Our question is this: which biaxial strain in the (001) plane brings the density of Zr2SiGeO8 (I-4) to 5.656 g/cm³, to within 0.010 g/cm³? To find out, we run calculations with rigid-ion Morse in LAMMPS. The available settings are -3, -2, -1 and 0 %, and runs can only be done at these values.

We start at 0 % and get 5.552 g/cm³. So far the value is too low. Here some physics helps: stretching a crystal usually lowers its density. Following that, we try -1 % and get 5.624 g/cm³.

The value moved towards the target but did not reach it, so we continue to -2 % and get 5.697 g/cm³. The settings -2 % and -1 % are neighbours, and the target of 5.656 g/cm³ lies between their results, but neither result is within the tolerance. The closest is -1 %, with 5.624 g/cm³. A straight line between the two results reaches the target at about -1.4 %.